### Search for a target density among crystals of space group Pm-3m

The target was a density of 5.942 g/cm³, within 0.200 g/cm³, and the candidates were 8 crystals of space group Pm-3m. I calculated them one at a time with HSE06 in VASP. Each candidate's mean atomic mass was known in advance and is given here.

\begin{tabular}{lr}
\hline
candidate & mean atomic mass (u) \\
\hline
Nb & 92.9 \\
Ga & 69.7 \\
Sb & 121.8 \\
CaB6 & 15.0 \\
Al & 27.0 \\
B & 10.8 \\
Ba & 137.3 \\
Ge & 72.6 \\
\hline
\end{tabular}

Earlier results for crystals of space group Pm-3m showed that those with a higher mean atomic mass mostly had a higher density, so I used that to guide the choice. First I calculated Nb. Its density was 7.382 g/cm³. Too high, so I moved to a lower mean atomic mass and tried Ga, whose mean atomic mass is 69.7 u. The result was 5.916 g/cm³. That was within the tolerance of the target, so this crystal was the one I was looking for.